Search over number of layers for AsI3 (P-31m): the ionisation energy should come to 6.139 eV within 0.006 eV. Calculations: PBE+D3(BJ), Quantum ESPRESSO. Only the settings 1, 2, 3 and 4 layers are open for runs.

Initial setting 3 layers gives 6.031 eV. This is too low, but one point gives no direction. Trying 1 layer, which gives 6.136 eV. That lies close enough to the target of 6.139 eV, and the search stops here after two runs.